Finding the share of S replaced by Te that gives CaMg2S3 (P-3m1) a target maximum zone-centre vibration frequency

Using PBEsol in the unnamed code, we looked for the share of S replaced by Te at which the maximum zone-centre vibration frequency of CaMg2S3 (P-3m1) equals 356.98 cm⁻¹ to within 4.00 cm⁻¹. Only the settings 0, 16.7, 50, 83.3 and 100 % are available for runs, so the search is limited to these.

The search begins at 100 %, where the value is 264.30 cm⁻¹.

Since the extreme setting we began with gave a value that was too low, the search could only proceed in one direction. Running 83.3 % next gave 286.83 cm⁻¹.

The linear estimate from the last two runs is about 31 %. The closest setting we can use is 16.7 %, which yields 355.44 cm⁻¹.

This lies within the tolerance of the target, so the search ends here, after three runs.